Selecting one of the crystals of space group Ibam by its effective electron mass

Among 9 crystals of space group Ibam, we look for an effective electron mass of 0.7 mₑ. A deviation of up to 0.1 mₑ is accepted. Candidates are calculated one by one with r2SCAN, using VASP. Each candidate's band gap has been calculated before. The values are listed below.

```
candidate  band gap (eV)
Cs2SnAs2            1.26
K2MnS2              1.92
Na2SnAs2            1.01
Cs2MnTe2            1.94
Y2Br3N              3.38
Na3AlP2             1.89
YB3O6               5.64
Cs2MnS2             2.02
Rb2SnAs2            1.18
```

In crystals of space group Ibam, band gap and effective electron mass mostly rise together: a larger band gap goes with a larger effective electron mass. Earlier results show this, and we use it here.

For Rb2SnAs2, the first candidate, the effective electron mass is 0.2 mₑ. Since the result is too low, we choose a crystal with a larger band gap. This is Na3AlP2, at 1.89 eV. Its result is 0.5 mₑ. A straight line through the last two results reaches the target at a band gap near 2.36 eV. The closest candidate still left is Cs2MnS2 (2.02 eV), which gives 0.8 mₑ. So this is the crystal we were looking for.